Setting the Fermi velocity of Fe2CoAu (P4/mmm) through the biaxial strain in the (110) plane

For Fe2CoAu (P4/mmm), the aim is to find the biaxial strain in the (110) plane at which the Fermi velocity becomes 2.891 ×10⁵ m/s, within 0.007 ×10⁵ m/s. This was done with PBE, using GPAW 26.7.0. I should say that runs are possible at -4.5, -3, -1.5 and 0 % and at nothing in between.

At 0 %, the first calculation gave 2.754 ×10⁵ m/s. Next comes -1.5 %, with a result of 2.781 ×10⁵ m/s. The reason for this choice is that the first run, at an end of the available settings, gave a value that was too low, which leaves only one side open. Since the last step helped but didn't go far enough, I continued to -4.5 %. The result was 2.895 ×10⁵ m/s. That meets the target within the tolerance, so there was no need to go further. In all, the search used three runs.